**Searching crystals of space group Amm2 for a wanted band gap**

Among 12 crystals of space group Amm2, we want one whose band gap is 0.994 eV, within 0.100 eV. The band gap comes from PW91 calculations in GPAW, one crystal at a time.

We already know the volume per atom of every candidate from earlier calculations:

```
candidate   volume per atom (Å³)
HfTiPb2O6                   14.0
HfTiSn2O6                   13.9
GaIn3BiAs3                  30.4
Zn3CdSe4                    26.2
In4As3P                     28.5
Al3InAs3P                   24.1
GaIn3SbAs3                  29.6
HfTiGe2O6                   13.5
Al4As3P                     22.8
AlGa3P4                     21.1
AlIn3As3P                   26.9
Zn3CdO4                     13.9
```

Among crystals of space group Amm2, the band gap is mostly smaller where the volume per atom is larger. This is known from earlier results. We choose candidates with it in mind.

First we calculate HfTiSn2O6. Its band gap is 2.098 eV. The result is too high. Next comes a crystal with a larger volume per atom. We take AlGa3P4 (21.1 Å³) and get 1.531 eV. From the last two points, a straight line suggests a volume per atom near 27.9 Å³. We take In4As3P, which has 28.5 Å³. The result is 0.000 eV. A straight line through the last two results reaches the target at a volume per atom of about 23.7 Å³. The nearest remaining candidate is Al3InAs3P, with 24.1 Å³. We get 1.357 eV. The linear estimate for the volume per atom is about 25.3 Å³. No crystal left matches it exactly. Zn3CdSe4 comes closest with 26.2 Å³ and gives 0.949 eV. This value is close enough to 0.994 eV. We have found our crystal.